The maximum gap near the Fermi level of silicon-doped crystals: a targeted screening

The task is to find, among 11 silicon-doped crystals, a crystal with a maximum gap near the Fermi level of 3.43 eV to within 0.10 eV. Each candidate is calculated in turn with r2SCAN in the unnamed code. For each candidate, the distance to the site's neighbours has already been calculated, and these values are collected in the following table.

| candidate | crystal structure | defect | mean distance to neighbours (Å) |
|---|---|---|---|
| GaAlN2 | P3m1 | Si-doped, cell of 48 atoms | 2.206 |
| InBO3 | R-3c | Si-doped, cell of 40 atoms | 1.598 |
| Ta2O5 | Cmmm | Si-doped, cell of 28 atoms | 1.710 |
| Al2GaInN4 | Cm | Si-doped, cell of 32 atoms | 1.799 |
| YScAlInO6 | R3 | Si-doped, cell of 40 atoms | 1.826 |
| MgSe | wurtzite | Si-doped, cell of 72 atoms | 2.674 |
| Ga3In4AsP6 | Cm | Si-doped, cell of 28 atoms | 2.488 |
| Ga2AsP | Pm | Si-doped, cell of 24 atoms | 2.391 |
| GaInAsP | Cm | Si-doped, cell of 36 atoms | 2.322 |
| Al3GaO6 | R3 | Si-doped, cell of 40 atoms | 1.840 |
| AlGa4InAs6 | Cm | Si-doped, cell of 36 atoms | 2.430 |

The choice of candidates was guided by earlier results for silicon-doped crystals, in which a larger distance to the site's neighbours mostly came with a smaller maximum gap near the Fermi level. The search starts with Si-doped AlGa4InAs6, for which the maximum gap near the Fermi level is 0.92 eV. This is too low, so a crystal with a smaller distance to the site's neighbours comes next: Si-doped YScAlInO6, whose distance to the site's neighbours is 1.826 Å. It gives 3.45 eV. Since this result lies within the tolerance, the crystal is the one sought, and no further candidates were needed.